This section searches 12 crystals of space group I-4m2 for one whose elastic constant C13 is 149.91 GPa, within 5.00 GPa. Each candidate is calculated separately with PET-MAD-S 1.6 in UPET 0.3.1.

For each candidate, the mean nearest-neighbour distance has been determined in earlier calculations:

| candidate | mean nearest-neighbour distance (Å) |
|---|---|
| Si3GeC2 | 1.9877 |
| In2AgBiSe2 | 2.6963 |
| Al2GaN3 | 1.9023 |
| Zn5TeSe2S2 | 2.4247 |
| Ga2InBi2P | 2.6301 |
| Zn3Te2Se | 2.5639 |
| Au4IN | 2.2407 |
| AlIn2As3 | 2.5552 |
| Al2GaSb2As | 2.5782 |
| InCuAg2 | 2.8494 |
| W4BO | 2.1714 |
| NbInSi2O8 | 1.7040 |

In selecting candidates, use was made of the observation that crystals of space group I-4m2 with a larger mean nearest-neighbour distance mostly have a lower elastic constant C13, according to earlier results.

The search begins with Zn3Te2Se, which gives 39.14 GPa. This result is too low, so a crystal with a smaller mean nearest-neighbour distance is taken next: Al2GaN3, with 1.9023 Å. It gives 148.82 GPa. This crystal is therefore the one sought.